This search varies the biaxial strain in its plane for C (single layer). The target is a work function of 4.65 eV, give or take 0.01 eV. The calculations use LDA in CP2K. We can run at -1, -0.5, 0, +0.5 and +1 %. No other settings are possible.

At +0.5 %, the first run yields 4.68 eV. The value is above the target. The direction is not yet known, so a second run follows at -0.5 %. It gives 4.61 eV. The last two runs, joined by a straight line, hit the target near +0.07 %. The closest available setting is 0 %, which gives 4.65 eV. This is within the tolerance of the target, 4.65 eV. The search ends here, after three runs.